**Crystals that contain scandium: looking for a chosen band gap**

Using SCAN in VASP 6.6.1, we go through 11 crystals that contain scandium one by one, looking for a band gap of 0.451 eV within 0.100 eV. For each candidate, the mean nearest-neighbour distance from earlier calculations is as follows.

| candidate | structure | mean nearest-neighbour distance (Å) |
|---|---|---|
| YScGa2N4 | I-4 | 2.025 |
| ScBN2 | P-4m2 | 1.777 |
| ScRu2 | P6_3/mmc | 2.663 |
| Sc2AlInN4 | Cmmm | 2.171 |
| LaMgScO4 | I4mm | 1.978 |
| MgSc2O4 | spinel | 2.048 |
| ScAs | rock salt | 2.736 |
| MgScNO | P4/mmm | 2.178 |
| YSc | WC type | 3.384 |
| Sc2GeTe | R-3m | 2.794 |
| YScN2 | R-3m | 2.340 |

Past results for crystals that contain scandium point the way: a larger mean nearest-neighbour distance has mostly come with a smaller band gap, and the choice follows from that. We start with YScGa2N4, which gives a band gap of 2.871 eV. The value lies above the target, and ScAs, whose mean nearest-neighbour distance of 2.736 Å is larger, is tried next. The result is 0.000 eV. A straight line through the last two results puts the target at a mean nearest-neighbour distance of about 2.624 Å. Of the candidates left, ScRu2 comes nearest (2.663 Å), and it gives 0.000 eV. Below the target. YScN2 has a smaller mean nearest-neighbour distance, 2.340 Å, and gives 0.397 eV. This is the crystal we were looking for, so the search stops here.